**Looking through crystals of three elements for the right band gap**

In this example we search 10 crystals of three elements for one with a band gap of 4.248 eV, within 0.100 eV. Each candidate's band gap is calculated in turn with B3LYP in the unnamed code. Before we start, here is the mean atomic mass of each candidate, which is known in advance.

```
candidate  structure  mean atomic mass (u)
CuScO2          R-3m                 35.12
ScAgO2          R-3m                 46.21
AlAgS2          P3m1                 49.74
LiAlS2         I-42d                 24.51
LiScO2          R-3m                 20.97
ScAgS2          P3m1                 54.24
LuSiO           R-3m                 73.02
AlAuTe2        I-42d                119.79
LiGaS2         I-42d                 35.20
AgGaS2          P3m1                 60.43
```

We can use earlier results for crystals of three elements here: those with a higher mean atomic mass mostly have a smaller band gap, so this guides the choice.

We start with AlAgS2, whose band gap comes out as 3.008 eV. That is too low, so we pick a crystal with a lower mean atomic mass: LiAlS2, whose mean atomic mass is 24.51 u. It gives 5.199 eV. A linear estimate from the last two results suggests a mean atomic mass of about 35.46 u. Among those left, LiGaS2 is nearest at 35.20 u. Its result is 4.278 eV. LiGaS2 meets the target with 4.278 eV.